## Finding the biaxial strain in the (0001) plane that gives Na2LiCuSe2 (P-6m2) a target in-plane stress

We look for the biaxial strain in the (0001) plane at which Na2LiCuSe2 (P-6m2) has an in-plane stress of -0.6 GPa, within 0.1 GPa, and run PBEsol calculations in VASP 6.6.1 to find it. A run is possible at -1, -0.5, +0.5 and +1 %, and at no setting in between or beyond.

The search begins at +1 %, which gives 1.2 GPa. The current value is too high, and more stretching needs more tensile stress. The search therefore continues with +0.5 %, where it finds 0.6 GPa. Drawing a straight line through the last two results, we expect the target at about -0.50 %. The run at -0.5 %, the nearest option, yields -0.6 GPa. This meets the target. The answer is -0.5 %, which gives -0.6 GPa.